Our task is to find the share of K replaced by Pb for which the density of K (fcc) comes to 2.78 g/cm³, allowing a deviation of 0.50 g/cm³. The calculations are done with PBEsol in VASP. The calculations can only be run at the following settings: 0, 25, 50, 75 and 100 %.

We begin at 50 % and obtain 6.06 g/cm³. We are above the target. To learn which way to go, we need a second run, and at 25 % it gives 3.03 g/cm³. This result meets the target within the tolerance, so we stopped the search at this point.